For GaAlAs2 (C222), the question is which biaxial strain in the (010) plane brings the band gap to 0.75 eV within 0.02 eV. Calculations with PBE in VASP 6.6.1 were used to find out. In practice, runs were possible at the following settings and no others: -1.5, 0, +1.5 and +3 %.

A first run was made at 0 %, and the result is 0.95 eV. The value is above the target, but with only one result the direction is unclear, so I tried +1.5 % next, which gives 0.74 eV. Since this is within the tolerance, the search stopped at this point, having taken two runs. If the runs are interpolated, a value of exactly 0.75 eV would occur at roughly +1.43 %.